Which of the films that contain gallium has the electron affinity I need

This page records a search among 14 films that contain gallium for an electron affinity of 3.84 eV (tolerance 0.05 eV). Calculations were done one by one with PBEsol in GPAW. Structure relaxation was done earlier with PBE, and I kept those structures here.

I collected the band gap of the candidates from earlier calculations in this table:

```
candidate         crystal structure                     film  band gap (eV)
GaP(11-20)                 wurtzite                    3.9 Å           1.96
AlGaSbP(11-20)                  R3m                    6.2 Å           0.15
Al4GaAs2P3(100)                Imm2                    7.9 Å           1.28
AlGaIn2P4(11-20)               P3m1                    8.1 Å           1.76
GaInN2(100)                  Pmn2_1                    8.5 Å           0.72
Al4GaP5(100)                    I-4                   17.4 Å           0.91
GaInSbAs(11-20)                P3m1                    4.4 Å           1.60
GaInSb2(11-20)                 P3m1                    9.1 Å           0.93
GaIn2N3(100)                 Cmc2_1                   10.4 Å           0.50
GaBSb2(11-20)                   R3m                    8.1 Å           0.37
AlGaPN(11-20)                   R3m                    3.5 Å           2.39
Ga2SbP(100)                  Pmn2_1                    4.1 Å           1.61
Ga3SbP2(110)                      –  12 Å, Sb at the surface           0.19
Ga6AsP5(100)                     C2                   17.6 Å           0.98
```

For films that contain gallium, earlier results point to a pattern: a larger band gap usually comes with a smaller electron affinity. That is what I went by here.

1. First candidate: GaBSb2(11-20), with 4.20 eV.
2. Too high. I moved to Al4GaP5(100), whose band gap is larger at 0.91 eV, and got 4.64 eV.
3. Al4GaP5(100) did not follow the rule of thumb and moved away from the target, so band gap alone does not decide it. The search goes on. Since the result is above the target, I picked GaP(11-20), with a larger band gap of 1.96 eV. Its result is 3.87 eV.

This is the crystal I was looking for, so the search ends here.